### Selection by density of states near the Fermi level among crystals of space group Pmm2

Among 10 crystals of space group Pmm2, one with a density of states near the Fermi level of 0.14 states/eV per atom, within 0.01 states/eV per atom, is sought. Candidates are calculated one at a time with PBE+D3(BJ) in GPAW. The crystal structures were relaxed beforehand with PBEsol.

Known mean atomic mass of the candidates:

```
candidate,mean atomic mass (u)
Ga5Cd3,86
Ag3Sb,111
Mg5Cd3,57
AlGaSbN,58
Cd3Cu5,82
InBSbP,70
InAg3,110
GeSn2Pb,129
Zn5Cd3,83
In2Cu3Ag3,93
```

In earlier results for crystals of space group Pmm2, the density of states near the Fermi level is mostly lower where the mean atomic mass is higher. Candidates are chosen accordingly.

1. First candidate: InBSbP, giving 0.45 states/eV per atom.
2. The result is too high, so GeSn2Pb follows, with a higher mean atomic mass of 129 u. It yields 0.14 states/eV per atom.

The result is within the tolerance, and this crystal is the one sought.